**Selecting one of the crystals of space group R3 by its density of states near the Fermi level**

This search goes through 13 crystals of space group R3 to find a density of states near the Fermi level of 0.378 states/eV per atom within 0.030 states/eV per atom. The calculations use LDA in GPAW 26.7.0, one candidate at a time.

For all candidates, the mean atomic mass is known in advance, as listed below.

\begin{tabular}{lr}
\hline
candidate & mean atomic mass (u) \\
\hline
LaScTiAlO6 & 35.47 \\
ScFe2BiO6 & 46.16 \\
Ge7Sn & 78.39 \\
Ge7C & 65.05 \\
CoGeBi2O6 & 64.55 \\
SiGe7 & 67.06 \\
Ti4Si3Ge & 43.54 \\
Mn3FeSi4 & 41.62 \\
MnCr3Si4 & 40.41 \\
Fe4Si3Sn & 53.29 \\
Cu2GeSnO6 & 41.44 \\
Ni4Si3Ge & 48.96 \\
Ni3PtSi4 & 60.44 \\
\hline
\end{tabular}

The choice of candidates is guided by earlier results for crystals of space group R3. In these, the density of states near the Fermi level is mostly lower when the mean atomic mass is higher. For MnCr3Si4, the first candidate, the density of states near the Fermi level is 1.087 states/eV per atom. The value lies above the target. The next choice is Ge7C, with a higher mean atomic mass of 65.05 u. It gives 0.209 states/eV per atom. Drawing a straight line through the last two results gives a mean atomic mass near 60.31 u. Ni3PtSi4, with a mean atomic mass of 60.44 u, is the nearest candidate left and yields 0.371 states/eV per atom. The crystal therefore meets the target. No further candidates were examined.